The task is to find, among 12 crystals of space group Pm, a crystal with a formation energy of -0.3802 eV/atom, to within 0.0400 eV/atom. Each candidate is calculated separately with SevenNet-l3i5 in SevenNet 0.13.0.

The mean atomic mass needs no new calculation. Its values for all candidates are:

| candidate | mean atomic mass (u) |
|---|---|
| NiPdPt4Ge3 | 129.26 |
| Si3Ge11Sn2 | 70.04 |
| Cu4BiAs3S4 | 68.01 |
| Ga2AsP | 61.34 |
| GaInAsN | 68.37 |
| CoPtIr2Si4 | 93.85 |
| ScGa2BN4 | 31.41 |
| La2YAlO6 | 48.97 |
| Zn3PbTe2Se2 | 102.06 |
| Mg2Zn2Se3S | 56.04 |
| Ni3RuSi3Ge | 54.25 |
| Zn4TeSeS2 | 66.53 |

Among crystals of space group Pm, a higher mean atomic mass has mostly gone with a higher formation energy in earlier results. The search uses this to choose candidates.

Starting with Cu4BiAs3S4, we get -0.1592 eV/atom.

Since the value is above the target, the next choice is Ga2AsP, whose mean atomic mass is lower at 61.34 u. The result is -0.3831 eV/atom.

The result matches the target of -0.3802 eV/atom, so this is the crystal sought. The search ends after two runs.